# Pressure and the band gap of Hf3Si3N8 (C2)

The pressure is sought at which the band gap of Hf3Si3N8 (C2) comes to 2.98 eV, within 0.01 eV. The band gap is calculated with HSE06@PBE in GPAW 26.7.0. The geometries used here come from a relaxation with r2SCAN. Restriction: the setting is limited to 0, 5, 10 and 20 GPa.

The first run is at 0 GPa and gives 3.06 eV. Since the first run already sat at an end of the range and came out too high, every remaining candidate lies on one side of it. Next: 10 GPa. Result: 2.93 eV. The linear estimate is about 6.2 GPa, and the nearest setting available is 5 GPa. It gives 2.99 eV. This is close enough to the target, and the search ends here after three runs.